## Determination of the pressure that yields a target lattice parameter a in ZrTiPb2O6 (Pmm2)

Using VASP at the r2SCAN level, we search for the pressure at which the lattice parameter a of ZrTiPb2O6 (Pmm2) equals 3.970 Å within 0.005 Å. In the present work, only the settings 0, 5, 10 and 15 GPa were accessible to calculation.

A first calculation is made at 0 GPa, giving 4.030 Å. The current value is too high. As pressure usually shortens the lattice parameters, the appropriate next setting is 5 GPa, for which the calculation returned 4.002 Å. A linear estimate from the last two runs gives about 10.7 GPa. The nearest setting that can be used is 10 GPa, yielding 3.969 Å. The result agrees with the target of 3.970 Å within the tolerance, which concludes the search.

All runs described above are collected in the table below, in chronological order.

```
pressure (GPa),a (Å)
0,4.030
5,4.002
10,3.969
```